## The band gap of ZnCdO2 (R3m) as a function of thickness of a film with (11-20) faces

The question is at which thickness of a film with (11-20) faces the band gap of ZnCdO2 (R3m) reaches 0.77 eV, within 0.02 eV. Calculations with PBEsol in GPAW answer it. Calculations are available only at 5, 6.7, 8.4 and 10.1 Å, so the answer must be chosen from these settings.

In the first run, at 6.7 Å, the value obtained is 0.89 eV. The result lies above the target, but one run cannot tell which way the setting should move. A run at 5 Å gives 1.06 eV. That step moved away from the target. The search therefore turns to the other side, at 8.4 Å, and obtains 0.76 eV. With this result inside the tolerance, the search stops.